Biaxial strain in the (11-20) plane required for a chosen band gap in AlN (wurtzite)

Using VASP 6.6.1 at the PBEsol level, we searched for the biaxial strain in the (11-20) plane giving AlN (wurtzite) a band gap of 4.11 eV, within 0.01 eV. Calculations can only be run at the following settings: -2.25, -1.5, -0.75 and 0 %.

At -1.5 % the result is 4.20 eV. The value lies above the target, so a second point at -2.25 % was calculated to fix the direction. It gives 4.23 eV. That step went the wrong way, so we tried -0.75 %, on the other side, which gives 4.16 eV. The last two points, joined by a straight line, meet the target at about +0.32 %. We used 0 %, the nearest setting, which gives 4.11 eV. This is close enough to 4.11 eV, and the search ends after four runs.

The runs described above are listed below in the order in which they were carried out.

| strain (%) | band gap (eV) |
|---|---|
| -1.5 | 4.20 |
| -2.25 | 4.23 |
| -0.75 | 4.16 |
| 0 | 4.11 |